This experiment determines, with PBEsol in VASP, the pressure at which HfN (rock salt) has a maximum zone-centre phonon frequency without LO shift within 1.0 cm⁻¹ of 536.4 cm⁻¹. No setting other than 0, 2, 4, 6 and 8 GPa can be used in the runs.

First setting: 0 GPa. Result: 511.0 cm⁻¹. Since the result at the extreme setting was already too low, the search continues on the one remaining side with 2 GPa, which gives 517.7 cm⁻¹. Estimate (straight line through the last two runs): about 7.6 GPa. Next run at 8 GPa, nearest available. Result: 537.0 cm⁻¹. The result agrees with the target of 536.4 cm⁻¹ to within the tolerance, so the search is complete after three runs.